Which share of Hf replaced by Zr yields the wanted electronic permittivity in HfO2 (Pca2_1)

Which share of Hf replaced by Zr gives HfO2 (Pca2_1) an electronic permittivity of 4.86? A deviation of up to 0.02 is accepted. The electronic permittivity is calculated with r2SCAN in the unnamed plane-wave code. The available settings are 0, 25, 50, 75 and 100 %. No others can be computed.

A first calculation at 25 % gives 4.79. The value is too low. One run cannot tell the direction. We try 75 % next and get 4.96. The linear estimate from the last two runs is about 46 %. We take 50 %, the nearest available, and obtain 4.87. This is within the tolerance. The search ends.